# The in-plane stress of Cd2SnPb2Te5 (R3m) as a function of biaxial strain in the (0001) plane: search for the target value

For Cd2SnPb2Te5 (R3m), the biaxial strain in the (0001) plane giving an in-plane stress of −1.2 GPa within 0.1 GPa is located with r2SCAN calculations in VASP. Calculations can be carried out only at -1.5, -0.75, +0.75 and +1.5 %.

At +1.5 %, a value of 1.0 GPa is obtained. It is known that more stretching needs more tensile stress. With the current value too high, +0.75 % was therefore chosen next, and 0.5 GPa was obtained. A linear estimate from the last two runs puts the target near −1.80 %. At −1.5 %, the closest setting available, −1.1 GPa is obtained. With this, −1.2 GPa is matched within the tolerance after three runs, and the search is closed.